For TiPtGe (half-Heusler), we search for the share of Pt replaced by Ni that gives a lattice parameter a of 5.9595 Å within 0.0200 Å. The calculations use r2SCAN in the unnamed code. The available settings are 0, 25, 50, 75 and 100 %, and no others.

The first run, at 25 %, gives 5.8715 Å. The value is too low. With only one run we cannot tell the direction, so we try 50 % as well and obtain 5.7923 Å. This moves away from the target, so the next run lies on the other side, at 0 %. It gives 5.9473 Å. This is close enough to the target of 5.9595 Å, which ends the search after three runs.